### Ca2MgP2H4O10 (P-1): adjusting biaxial strain in the (001) plane to reach a chosen minimum direct gap

We look for the biaxial strain in the (001) plane that gives Ca2MgP2H4O10 (P-1) a minimum direct gap of 5.658 eV, to within 0.010 eV, using vdW-DF-C09 in SIESTA 5.4.2. The structures come from an earlier relaxation with PBEsol, a different method from the one used here. The only settings we can calculate are -2, -1, 0, +1 and +2 %.

The run at 0 % gives 5.742 eV. The result lies above the target. To find out which way to go, we run at -1 % and get 5.812 eV. Drawing a straight line through the last two points puts the target near +1.2 %. At +1 %, the nearest option, we obtain 5.663 eV. That is within the tolerance. The search takes three runs in total.